The density of Zn2GaCuTe4 (I-42m) is to reach 5.80 g/cm³, within 0.01 g/cm³, by choice of the biaxial strain in the (100) plane. Runs use r2SCAN in the unnamed code. Runs are possible only at the following settings: -1.6, -0.8, 0, +0.8 and +1.6 %.

The search starts at 0 %, with a result of 5.75 g/cm³.
The current value is too low. It is known that stretching a crystal usually lowers its density. The next setting is therefore −1.6 %, giving 5.84 g/cm³.
A straight line through the last two runs reaches the target at about −0.89 %. The nearest available setting, −0.8 %, gives 5.80 g/cm³.
This meets the target within the tolerance. The search ends after three runs.